Search among crystals of space group P6_3/mmc for a target mean nearest-neighbour distance

Of 10 crystals of space group P6_3/mmc, which reaches a mean nearest-neighbour distance of 2.998 Å, within 0.030 Å? Calculations with PBEsol in VASP answer this, one candidate at a time.

Known mean atomic mass of the candidates:

| candidate | mean atomic mass (u) |
|---|---|
| V2SnC | 58.2 |
| BaZnSi | 76.9 |
| Rh | 102.9 |
| AlBiO3 | 56.8 |
| LuYO3 | 62.4 |
| CsHgBr3 | 114.6 |
| Fe2Pb | 106.3 |
| Zr2HfN3 | 67.2 |
| SrIF | 77.8 |
| Zr2RuB | 73.6 |

The choice is guided by earlier results for crystals of space group P6_3/mmc: a higher mean atomic mass usually comes with a larger mean nearest-neighbour distance. The search starts with Zr2HfN3, which gives 2.262 Å. The value lies below the target, so CsHgBr3 is chosen for its higher mean atomic mass, 114.6 u. It yields 3.015 Å. This meets the target within the tolerance, so the search ends here with this crystal.